**Finding a target volume per atom for SrTiO3 (cubic perovskite) by varying the biaxial strain in the (111) plane**

We want to find the biaxial strain in the (111) plane at which SrTiO3 (cubic perovskite) has a volume per atom of 11.882 Å³, allowing 0.020 Å³ either way. Each run is a calculation with PET-OMAD-S in UPET. Runs are available at -0.75, 0, +0.75 and +1.5 % and at no other settings.

To begin, we try 0 %. The result is 11.770 Å³. The result is too low, and stretching a crystal usually gives it more volume. Following that, we choose +1.5 % for the next run and obtain 12.019 Å³. A straight line through the last two runs reaches the target at about +0.67 %. The nearest available setting is +0.75 %, which gives 11.893 Å³. This is within the tolerance of the target, so the search ends here after three runs.